# Finding the strain along [010] under uniaxial stress that gives Ga3InAs3P (Pmm2) a chosen uniaxial stress

The target is a uniaxial stress of 1.540 GPa for Ga3InAs3P (Pmm2), within 0.300 GPa, and the variable to adjust is the strain along [010] under uniaxial stress. Each run was a calculation with PBE in Quantum ESPRESSO 7.5. Because the available runs cover just -3, -1.5, +1.5 and +3 %, the question can only be answered to the resolution of these settings.

The first run, at -1.5 %, gives -1.528 GPa. It is known that more stretching needs more tensile stress. As the result up to this point was too low, this pointed towards +3 %, which gave 2.638 GPa. A linear estimate from the last two runs puts the target at roughly +1.8 %, so the next run was at +1.5 %, the closest setting available. It gives 1.394 GPa. This lies close enough to the target of 1.540 GPa, and the search was therefore stopped after three runs.

The runs are set out below in the order they were done.

```
strain (%)  uniaxial stress (GPa)
-1.5                       -1.528
3                           2.638
1.5                         1.394
```